### Crystals of space group R-3m with a given transverse speed of sound

The search seeks, among 16 crystals of space group R-3m, one with a transverse speed of sound of 1.61 km/s to within 0.10 km/s, calculating each candidate in turn with SevenNet-0 in SevenNet 0.13.0.

The table lists the known mean atomic mass of every candidate.

| candidate | mean atomic mass (u) |
|---|---|
| Mg6ZnS7 | 31 |
| Pb2TeSe | 155 |
| Sc4InN5 | 36 |
| TaCo2Ni | 89 |
| RbTaN2 | 74 |
| Sc3AlN4 | 27 |
| Sc3Zn2AlO8 | 30 |
| K2ZnS2O6 | 28 |
| KYF4 | 34 |
| MnCuTe2 | 93 |
| BaZrN2 | 64 |
| Mg2Ni3B | 39 |
| Mg4Zn3O7 | 29 |
| MoB3 | 32 |
| Ba2Pt3O8 | 76 |
| KBiO2 | 70 |

Earlier results for crystals of space group R-3m show that those with a higher mean atomic mass mostly have a lower transverse speed of sound, which guides the choice of candidates.

For Mg6ZnS7, the first candidate, the transverse speed of sound comes out as 3.34 km/s. To lower the result, TaCo2Ni, with a higher mean atomic mass of 89 u, is calculated next: 2.08 km/s. The value is too high. MnCuTe2 is calculated next, because its mean atomic mass of 93 u is higher. The result is 1.86 km/s. Too high, so the search turns to a higher mean atomic mass, choosing Pb2TeSe (155 u), which gives 1.62 km/s. At 1.62 km/s, Pb2TeSe meets the target of 1.61 km/s in four runs.